Which of 8 crystals with the cubic perovskite structure has a band gap of 5.0 eV, within 0.1 eV? The band gap is calculated for one candidate at a time with HSE06 in VASP 6.6.1. Before these calculations, the structures had been relaxed with LDA, which is a different method.

The mean atomic mass is known for all candidates and is given below.

| candidate | mean atomic mass (u) |
|---|---|
| BaTiO3 | 46.64 |
| SrTiO3 | 36.70 |
| RbZnF3 | 41.57 |
| PbTiO3 | 60.61 |
| LaAlO3 | 42.78 |
| RbNiF3 | 40.23 |
| BaZrO3 | 55.31 |
| RbMgF3 | 33.35 |

To decide which candidate to try, we use what is known about crystals with the cubic perovskite structure. Earlier results show that those with a higher mean atomic mass mostly have a smaller band gap. The first calculation is for RbNiF3 and gives 6.3 eV. The value exceeds the target, so a crystal with a higher mean atomic mass comes next. For BaTiO3, with 46.64 u, the result is 3.2 eV. Linear estimate from the last two results: mean atomic mass about 42.92 u. The nearest remaining candidate, LaAlO3 at 42.78 u, gives 5.0 eV. This matches the target of 5.0 eV within the tolerance, so this crystal is the one we are looking for.